We searched for the pressure that gave BP (wurtzite) a volume per atom of 11.653 Å³, within 0.030 Å³. The calculations used WC in SIESTA 5.4.2. Runs were possible only at 0, 2.5, 5, 7.5 and 10 GPa.

A first run at 0 GPa came out at 11.821 Å³. So far the result was too high. It is known that pressure lowers the volume per atom. That pointed to 5 GPa as the next setting. The run gave 11.487 Å³.

From the last two runs, a straight line gave about 2.5 GPa. We took 2.5 GPa, the closest available. It gave 11.649 Å³. This was within the tolerance. The search stopped.